I looked for the pressure that brings the change in volume per atom of SrAl2PbO6 (P4/mmm) to -5.95 %, within 0.40 %, using PW91 in SIESTA. The calculations can only be done at 4, 8, 12 and 16 GPa. Any answer has to come from that set.

I started at 8 GPa and got -5.07 %. That's too high, and from one run there's no telling which way to go, so the second run is at 4 GPa. It gives -2.81 %.

Wrong direction. Going to the other side, at 12 GPa, gives -7.09 %. No setting hits the target here. 8 GPa and 12 GPa are neighbours, and -5.95 % lies between their results, but neither lands within the tolerance. The closest is 8 GPa, with -5.07 %. A straight line between the two results reaches -5.95 % at about 9.7 GPa.